A hunt through crystals that contain antimony for a target bulk modulus

We are looking for a crystal with a bulk modulus of 124.9 GPa, within 4.0 GPa, among 11 crystals that contain antimony. The bulk modulus of each candidate is calculated with PBEsol in the unnamed plane-wave code, one by one.

The mean nearest-neighbour distance of every candidate is known from previous calculations. Here they are:

```
candidate,structure,mean nearest-neighbour distance (Å)
Tl3SbSe3,R3m,2.815
Al5SbAs2P2,Imm2,2.444
Ga3SbAsP,Imm2,2.456
In3Sb2P,P3m1,2.682
BaSr3Sb2O,I4mm,2.884
Ba2GaSbO6,P4/mmm,2.139
GaIn3Sb3P,Pmm2,2.671
Ga3In2Sb5,R3m,2.681
Al5InSbAs4P,Cm,2.450
Al3Ga2InSb6,P3m1,2.674
ScIrSb,P-62m,2.721
```

Previous results give us a rule of thumb for crystals that contain antimony. When their mean nearest-neighbour distance is larger, their bulk modulus is mostly lower, and this guides the choice. Our first calculation, for Ga3SbAsP, gives 66.5 GPa. The value lies below the target. A crystal with a smaller mean nearest-neighbour distance should help, so Ba2GaSbO6 (2.139 Å) is next, giving 143.2 GPa. The result is above the target, so we turn to a crystal with a larger mean nearest-neighbour distance, namely Al5SbAs2P2 (2.444 Å), which gives 73.0 GPa. The trail ends here without a match. The pattern in the data points to a mean nearest-neighbour distance somewhere between 2.139 Å and 2.444 Å, but no candidate that is still untested lies in that range. Of the crystals we did try, Ba2GaSbO6 came nearest, with 143.2 GPa.